### Matching a target minimum direct gap within a set of crystals that contain germanium

Using G0W0@PBE in VASP 6.6.1, we work through 9 crystals that contain germanium, one at a time, in search of a minimum direct gap of 5.89 eV within 0.20 eV. The crystal structures come from an earlier relaxation with PBE.

Each candidate comes with a known mean atomic mass, collected in the table below.

```
candidate	mean atomic mass (u)
ZrGeO4 (Pmn2_1)	38.0
Ti2GeO6 (C222)	29.4
GeCO4 (F-43m)	24.8
GeSnC6 (P-42m)	32.9
Y2SiGeO7 (Cm)	35.5
Si2Ge (C2/m)	42.9
GePb2O6 (C2)	64.8
Zr2GeO6 (C2)	39.0
Zr3GeO8 (I-42m)	39.5
```

Earlier results for crystals that contain germanium show that those with a higher mean atomic mass mostly have a smaller minimum direct gap. This guides the choice of candidates.

1. Our first calculation, for Zr2GeO6, gives a minimum direct gap of 6.58 eV.
2. To bring the result down, we take a crystal with a higher mean atomic mass, namely Si2Ge at 42.9 u. Its result is 0.88 eV.
3. Drawing a straight line through the two latest results, we expect the target at a mean atomic mass of about 39.5 u. We take Zr3GeO8, at 39.5 u the closest left, and obtain 5.74 eV.

This crystal is the one the search looks for, so it ends here.